The goal here is to find, among 13 crystals that contain gallium, one with a mean nearest-neighbour distance of 2.07 Å, within 0.03 Å. Candidates were calculated one after another with PET-OMAD-S in UPET 0.3.1. For each candidate the mean atomic mass is already known. It is listed here.

```
candidate    structure  mean atomic mass (u)
Ga3InAsN3           Cm                 55.12
Al2Ga3InP6          P1                 46.98
NaGaSnS4           I-4                 48.52
AlGaH6            Imma                 12.84
GaIn2Te2Se        P3m1                105.59
Zn3Ga3Pt4         P2/m                118.56
Ga4InN5            R3m                 46.37
Al2Ga3Sb4As         Cm                 82.51
Y2GaInO6         P-6m2                 45.83
Al2Ga3SbAs4       Imm2                 68.46
Ga2In5N7           R3m                 57.97
AlGa2SbN4         P3m1                 43.03
ScGa2B3N6         P3m1                 25.07
```

Within crystals that contain gallium, the mean atomic mass and the mean nearest-neighbour distance have mostly risen together in earlier results: a higher mean atomic mass, a larger mean nearest-neighbour distance. That helps decide where to look.

First in line is ScGa2B3N6. Its mean nearest-neighbour distance is 1.70 Å. Since the value is too low, the next candidate should have a higher mean atomic mass. That is Ga3InAsN3, at 55.12 u, and it yields 2.00 Å. Drawing a straight line through the two most recent results gives a mean atomic mass of roughly 62.13 u. Among those left, Ga2In5N7 (57.97 u) is nearest, and its result is 2.07 Å. This crystal meets the target of 2.07 Å and is the one we wanted. The search took three runs.